Here the target is a minimum direct gap of 2.35 eV for K2BaSnO4 (C2/m), within 0.01 eV, and the quantity we vary is the biaxial strain in the (100) plane. Calculations are done with LAK in VASP 6.6.1. Each crystal structure was first relaxed with PBEsol, and the calculations started from these geometries. Keep in mind that calculations are available only at 0, +1.2, +2.4 and +3.6 %, so the answer has to be one of these settings.

We start at +3.6 % and obtain 2.06 eV. A value that is too low at an extreme setting leaves only one direction open. Accordingly, +2.4 % was examined next, and it gave 2.16 eV. Drawing a straight line through the last two results, we expect the target at about +0.1 %. The nearest setting we can use is 0 %, and it gives 2.35 eV. This meets the target of 2.35 eV within the tolerance, so no further runs are needed.